Task: find the biaxial strain in the (0001) plane that gave ScGe2SbTe5 (P3m1) a mean nearest-neighbour distance of 2.8655 Å, to within 0.0020 Å. The calculations were done with LDA in CP2K. Only -3, -2, -1 and 0 % were open to calculation, so the answer had to be chosen from among these values.

At 0 %, the first calculation gave 2.8872 Å. At this stage the value was too high. It is known that stretching a crystal usually moves its atoms apart. The search therefore continued with -1 %, and the result was 2.8768 Å. From the last two runs, a linear estimate put the target at about -2.1 %. The nearest setting we could use was -2 %. It gave 2.8666 Å. With the result inside the tolerance around the target of 2.8655 Å, the search finished after three runs.